The aim of this experiment is to find the biaxial strain in the (001) plane at which AlGa (C2/m) has a density of 4.798 g/cm³, with a tolerance of 0.008 g/cm³. The runs use r2SCAN in VASP 6.6.1. Calculations are available only at the following settings: 0, +1, +2 and +3 %.

Starting at +3 %, the result is 4.703 g/cm³. The present result is too low, and stretching a crystal usually lowers its density. This points to +2 % as the next setting. There the value comes out at 4.746 g/cm³.

A linear estimate from the last two points puts the target near +0.8 %, so the run is made at +1 %, the closest setting available, and gives 4.794 g/cm³. This value satisfies the tolerance, so the protocol stops at this point.